Among 12 crystals that contain tantalum, we look for one with a mean nearest-neighbour distance of 2.113 Å, within 0.020 Å. Each candidate is calculated in turn with PBEsol in GPAW.

For every candidate, the mean atomic mass is known in advance:

```
candidate   structure  mean atomic mass (u)
TaNbMoP3          P-6                    77
Ti2TaCrC2    P6_3/mmc                    59
TaAl7CuW2          Cm                    73
Ta2VC3          P-3m1                    75
TaWAs2           Pmm2                   129
TaW2Mo2          C2/m                   148
TiTaCo2Ru2       Imm2                    91
Ta3NbW4          Pmmm                   171
Ba2ScTaO6        Pmm2                    60
TaVCN            Pmm2                    64
TaNb3C4         Pm-3m                    63
TaSi2B           P3m1                    62
```

The choice of candidate follows a pattern seen earlier for crystals that contain tantalum. Where the mean atomic mass is higher, the mean nearest-neighbour distance is mostly larger as well.

Starting with Ta3NbW4, we obtain a mean nearest-neighbour distance of 2.760 Å. Too high. The next candidate should have a lower mean atomic mass, so we take TaVCN (64 u). Its result is 2.126 Å. This crystal is therefore the one sought, and the search ends after two runs.